The task is to find the biaxial strain in the (010) plane at which the density of Ba2Ta2O7 (Imma) reaches 7.50 g/cm³, to within 0.01 g/cm³. Calculations with PET-MAD-S 1.6 in UPET 0.3.1 are used to answer it. Calculations can only be run at the following settings: 0, +0.75, +1.5 and +2.25 %.

Starting at 0 %, the value obtained is 7.62 g/cm³.

The result stands too high, and stretching a crystal usually lowers its density. On that basis +0.75 % is chosen next and gives 7.56 g/cm³.

On a linear estimate the target lies at roughly +1.50 %, so the next run was at +1.5 %. It gives 7.50 g/cm³.

The value falls within tolerance, which concludes the search after three runs.